**Searching among crystals of three elements for a crystal with a given longitudinal speed of sound**

I want to find, among 12 crystals of three elements, one with a longitudinal speed of sound of 3.266 km/s within 0.200 km/s. Each candidate is calculated separately with PET-OMAD-S in UPET.

The table below shows the mean nearest-neighbour distance for every candidate, taken from earlier calculations.

```
candidate,mean nearest-neighbour distance (Å)
GaB2P3 (P3m1),2.0186
In2Si2O7 (C2/m),1.7235
Al2SbAs (Pmc2_1),2.5136
Pt2SiGe (P2_1/m),2.4428
VMoC2 (P-3m1),2.1177
Ga2BSb3 (P3m1),2.4524
Ca3TlCd2 (P-3m1),3.2695
YCo2Si2 (I4/mmm),2.3932
SrCuGe3 (I4mm),2.6111
KBrO3 (R3m),1.9172
Zn3BeTe4 (P-43m),2.5232
Al3InAg4 (P-6m2),2.7964
```

Earlier results for crystals of three elements show that those with a larger mean nearest-neighbour distance mostly have a lower longitudinal speed of sound. I use this to choose the next candidate. I begin with Pt2SiGe and get a longitudinal speed of sound of 4.335 km/s. The result is above the target. Next I try Al3InAg4, whose mean nearest-neighbour distance is larger (2.7964 Å), and obtain 3.943 km/s. The value is too high, so the next candidate is Ca3TlCd2, with a larger mean nearest-neighbour distance of 3.2695 Å. It yields 3.370 km/s. With this I have found the crystal for the target of 3.266 km/s after three runs.